For CoPdO2 (R-3m), the mean nearest-neighbour distance is to be brought to 1.8675 Å, within 0.0010 Å, by varying the thickness of a film with (11-20) faces. Calculations with LDA in Quantum ESPRESSO 7.5 supply the values. The accessible settings are limited to 4.2, 5.6, 7 and 8.4 Å.

At 4.2 Å, the starting point, the result is 1.8400 Å. A value too low at the extreme setting leaves settings on one side only. Of these, 5.6 Å comes next. Its result is 1.8522 Å. The direction was right and the step too short. At 7 Å, further on, the value is 1.8623 Å. The value moved toward the target without reaching it, so the search continues to 8.4 Å. There the result is 1.8671 Å. The target was 1.8675 Å. This result is within the tolerance, so no further run is needed.

Below, the same runs appear in tabular form, earliest first.

```
thickness (Å)  mean nearest-neighbour distance (Å)
4.2                                         1.8400
5.6                                         1.8522
7                                           1.8623
8.4                                         1.8671
```